Mean nearest-neighbour distance of MoSnO4F2 (Pmmm) as a function of pressure

Target: a mean nearest-neighbour distance of 1.9078 Å ± 0.0010 Å for MoSnO4F2 (Pmmm), by adjusting the pressure. Calculations: PBE, VASP. The calculations can be run at 0, 2, 4 and 6 GPa and at no other settings.

The first run, at 2 GPa, gives 1.9106 Å. Pressure usually brings the atoms closer together. With the value so far too high, the search continues at 6 GPa, which yields 1.8974 Å. Since 2 GPa and 6 GPa bracket the target, we try 4 GPa, between them, and get 1.9038 Å. No setting reaches the target. 2 GPa and 4 GPa are neighbouring settings whose results bracket 1.9078 Å, but neither lies within the tolerance. The closer one is 2 GPa, with 1.9106 Å. A straight line between the two results reaches the target at about 2.8 GPa.

The table below lists all runs described above, in the order in which they were made.

| pressure (GPa) | mean nearest-neighbour distance (Å) |
|---|---|
| 2 | 1.9106 |
| 6 | 1.8974 |
| 4 | 1.9038 |